A screen of crystals of three elements by elastic constant C11

The aim is to find, among 12 crystals of three elements, a crystal whose elastic constant C11 is 40.00 GPa to within 10.00 GPa. Candidates were calculated one after another using PBEsol in VASP 6.6.1. Earlier calculations provide the volume per atom for every candidate, as given in the following table.

| candidate | volume per atom (Å³) |
|---|---|
| BaICl (half-Heusler) | 39.52 |
| Al4AsP3 (I-42m) | 21.05 |
| CaSb2O6 (P-31m) | 13.43 |
| FeRu2Pb (Heusler) | 15.20 |
| LiSbSe2 (R-3m) | 22.40 |
| Rb2PdC2 (P-3m1) | 25.83 |
| HfPdPb (half-Heusler) | 21.45 |
| YScN2 (P4/mmm) | 12.84 |
| HfGeS (P4/nmm) | 16.86 |
| MgPt2W (P4/mmm) | 15.29 |
| NiAg2Rh (P4/mmm) | 14.26 |
| AlCo2Ag (P4/mmm) | 12.54 |

In earlier results for crystals of three elements, crystals with a larger volume per atom have mostly shown a lower elastic constant C11. This observation is used to choose among the candidates.

1. The search begins with FeRu2Pb, which gives 281.04 GPa.
2. To lower the result, a candidate with a larger volume per atom is needed. Rb2PdC2, at 25.83 Å³, gives 36.14 GPa.

This is the crystal that was looked for, and the search concludes after two runs.